At which strain along [0001] under uniaxial stress does the mean nearest-neighbour distance of SiGe (P3m1) come to 2.3855 Å, to within 0.0010 Å? This question is addressed through Tersoff calculations carried out in LAMMPS 22 Jul 2025. The available settings are limited to -2, -1, 0, +1 and +2 %, and calculations at intermediate values are not possible.

The initial run was made at -1 % and produced 2.3784 Å.

The value obtained so far is too low. Since stretching a crystal usually moves its atoms apart, the next run was made at 0 %, which gives 2.3853 Å. The tolerance is met, and the search is accordingly closed.